Searching among tantalum-doped crystals that contain vanadium for a wanted change in volume per atom

The goal is to find which of 8 tantalum-doped crystals that contain vanadium has a change in volume per atom of -1.030 %, within 0.100 %. The change in volume per atom is calculated with PBEsol in VASP 6.6.1, one candidate at a time.

For each candidate, the distance to the site's neighbours is already known from earlier work. The table shows these values.

\begin{tabular}{lrrr}
\hline
candidate & crystal structure & defect & mean distance to neighbours (Å) \\
\hline
Zr3VC4 & Pm-3m & Ta-doped, cell of 32 atoms & 2.30 \\
Ti3VSi8 & C222 & Ta-doped, cell of 24 atoms & 2.68 \\
KNaVF6 & F-43m & Ta-doped, cell of 36 atoms & 1.91 \\
VFeRu2 & Heusler & Ta-doped, cell of 32 atoms & 2.62 \\
VCoSb & half-Heusler & Ta-doped, cell of 24 atoms & 2.47 \\
TiVO4 & P-42\_1m & Ta-doped, cell of 24 atoms & 1.98 \\
HfTi2VO8 & Pm & Ta-doped, cell of 24 atoms & 1.93 \\
ZrV2 & cubic Laves & Ta-doped, cell of 24 atoms & 2.99 \\
\hline
\end{tabular}

Among tantalum-doped crystals that contain vanadium, a larger distance to the site's neighbours mostly goes with a smaller change in volume per atom. This is known from earlier results. It helps us choose the next candidate.

First, Ta-doped KNaVF6 is calculated. The result is 3.378 %. The last result is above the target. So I looked for a larger distance to the site's neighbours. Ta-doped ZrV2 has a distance to the site's neighbours of 2.99 Å and gives -0.987 %. This crystal meets the target. No further candidates need to be checked.